### Finding the share of Si replaced by Al at which ZrTiSi2 (P2_1/m) has a given density of states near the Fermi level

The task is to find the share of Si replaced by Al at which ZrTiSi2 (P2_1/m) has a density of states near the Fermi level of 0.469 states/eV per atom. A deviation of 0.004 states/eV per atom is allowed. Each run is a calculation with LDA, done in CP2K. All structures were first relaxed. This was done with r2SCAN. The runs can be done at 0, 6.25, 12.5 and 25 %. No other settings are possible.

The first setting is 0 %. The value there is 0.387 states/eV per atom. Since the first run sits at the end of the range and gives a value that is too low, only one direction is open. We try 6.25 %. This gives 0.398 states/eV per atom. The last step went the right way, but not far enough. So the next run is at 12.5 %, further on. It gives 0.421 states/eV per atom. Fit a straight line to the last two points. The target falls at about 25.5 %. So the next run is at 25 %. It gives 0.469 states/eV per atom. This meets the target of 0.469 states/eV per atom within the tolerance. The search took four runs.